At which pressure does the mean nearest-neighbour distance of AlSb (R-3m) come to 3.0793 Å, within 0.0040 Å? Calculations with LDA+SOC in VASP give the answer. Results can be looked up for the settings 0, 2, 4 and 6 GPa, but not for any intermediate setting.

At 4 GPa, the first run gives 3.0194 Å.

Given that the value is too low and that pressure usually brings the atoms closer together, the appropriate next setting is 0 GPa. It yields 3.0810 Å.

With this result the target of 3.0793 Å is met, and the search ends.

Between the runs, the value should pass exactly 3.0793 Å at about 0.11 GPa, judging by interpolation.